# Setting the volume per atom of HfTiS2O2 (Cmmm) by means of pressure

This section looks for the pressure that gives HfTiS2O2 (Cmmm) a volume per atom of 15.18 Å³, within 0.08 Å³. All runs use MACE-MPA-0 in MACE. Calculations are available only at 0, 4, 8, 12 and 16 GPa.

The first run is at 0 GPa. It gives 15.75 Å³. A result that is too high calls for a change of setting. The change is chosen because pressure lowers the volume per atom. 8 GPa is taken next. It yields 14.80 Å³.

A straight line through the last two runs reaches the target at about 4.8 GPa. The nearest available setting is 4 GPa. It gives 15.22 Å³. The tolerance is met. The search took three runs in total.